The target is a volume per atom of 12.60 Å³ for Ni2SiGe (Pmn2_1), to within 0.01 Å³. Runs with PET-MAD-S 1.6 in UPET at different values of the strain along [001] under uniaxial stress are used to locate it. We were able to run the calculations at -0.75, 0, +0.75 and +1.5 %, and at no other settings.

The first run, at -0.75 %, gives 12.57 Å³. With the value too low, the choice of the next setting follows from the fact that stretching a crystal usually gives it more volume. Accordingly, +0.75 % is tried next, and it yields 12.64 Å³. From a straight line through the latest two values, the target falls at roughly -0.11 %. Running the nearest setting, 0 %, gives 12.60 Å³. This is within the tolerance, and the search ends with three runs in total.